## Screening crystals of space group C2/c for a target mean nearest-neighbour distance

Which of the 10 crystals of space group C2/c reaches a mean nearest-neighbour distance of 2.72 Å, within 0.03 Å? To answer this, r2SCAN+D3(BJ) calculations in the unnamed plane-wave code are run for one candidate at a time.

The following table gives the mean atomic mass of each candidate, which is already known.

| candidate | mean atomic mass (u) |
|---|---|
| FeC5O5 | 18 |
| PbF4 | 57 |
| V2S5 | 37 |
| HSeC2 | 26 |
| Na2Al3AgO6 | 28 |
| CCl4 | 31 |
| CF4 | 18 |
| Ta2O5 | 63 |
| GeF4 | 30 |
| BaSe2 | 98 |

Earlier results for crystals of space group C2/c show that those with a higher mean atomic mass mostly have a larger mean nearest-neighbour distance, and this guides the choice.

First in line is GeF4, whose mean nearest-neighbour distance is 1.69 Å. The value lies below the target, so the search turns to a higher mean atomic mass and takes BaSe2, at 98 u. This gives 2.70 Å. With this result, the crystal sought has been found.